## Screening crystals of space group Pmc2_1 for a target maximum zone-centre phonon frequency without LO shift

Candidates from 9 crystals of space group Pmc2_1 are calculated one by one with PBE in VASP 6.6.1 until one has a maximum zone-centre phonon frequency without LO shift of 367.7 cm⁻¹ within 10.0 cm⁻¹.

The mean atomic mass of each candidate is already known:

```
candidate,mean atomic mass (u)
Ni2SiGe,54.5
TiSiO4,23.3
YGaN2,46.7
Pt2SiGe,122.7
Al2PN,24.7
Pd2SiGe,78.4
GaInSb2,107.0
GaAlN2,31.2
PtIrSi2,110.9
```

For crystals of space group Pmc2_1, earlier results indicate that the maximum zone-centre phonon frequency without LO shift is mostly lower where the mean atomic mass is higher. This guides the choice.

The search begins with PtIrSi2, with a maximum zone-centre phonon frequency without LO shift of 434.8 cm⁻¹.

The value exceeds the target, so Pt2SiGe, with a higher mean atomic mass of 122.7 u, comes next and gives 374.0 cm⁻¹.

This is the crystal sought, and the search ends.